Finding the biaxial strain in the (0001) plane that gives AlSb (wurtzite) a chosen band gap

Using G0W0@PBEsol in VASP 6.6.1, we look for the biaxial strain in the (0001) plane that brings the band gap of AlSb (wurtzite) to 1.39 eV, within 0.02 eV. Note the two steps: the structures were relaxed with PBEsol, and the properties were calculated afterwards with a different method. Calculations are available at -4.5, -3, -1.5 and 0 % and at no other settings.

The search begins with a run at 0 %, which gives 1.61 eV. The first run used a setting at one end of the range, and its value came out too high. Only settings on one side remain, so the next run uses -3 %. It gives 1.39 eV. This meets the tolerance, and the search finishes.